**Matching a target mean nearest-neighbour distance within crystals that contain selenium**

Aim: among 11 crystals that contain selenium, find one with a mean nearest-neighbour distance of 2.60 Å, within 0.01 Å. Candidates are calculated one by one with BLYP+D3(BJ) in SIESTA 5.4.2. The table gives the known mean atomic mass for every candidate.

\begin{tabular}{lr}
\hline
candidate & mean atomic mass (u) \\
\hline
HgSe (zinc blende) & 139.78 \\
In2TeSe (P-6m2) & 109.05 \\
ZnSe (zinc blende) & 72.18 \\
Zn3TeSeS (Imm2) & 72.46 \\
Mg2ZnCdSe4 (P3m1) & 67.79 \\
Ga2SeS (P6\_3mc) & 62.62 \\
Cd3TeSeS (Imm2) & 95.98 \\
MgHg4Se5 (I-4m2) & 122.15 \\
CdSe (wurtzite) & 95.69 \\
GaInSe2 (R3m) & 85.62 \\
Mg2Pb3SeS4 (Imm2) & 87.74 \\
\hline
\end{tabular}

For crystals that contain selenium, earlier results suggest that the mean nearest-neighbour distance is mostly larger where the mean atomic mass is higher, so the choice follows the mean atomic mass.

Starting with Mg2ZnCdSe4, the calculated mean nearest-neighbour distance is 2.53 Å.

The result is too low. Next comes GaInSe2, whose mean atomic mass is higher (85.62 u). It gives 2.60 Å.

This crystal is the one the search was looking for.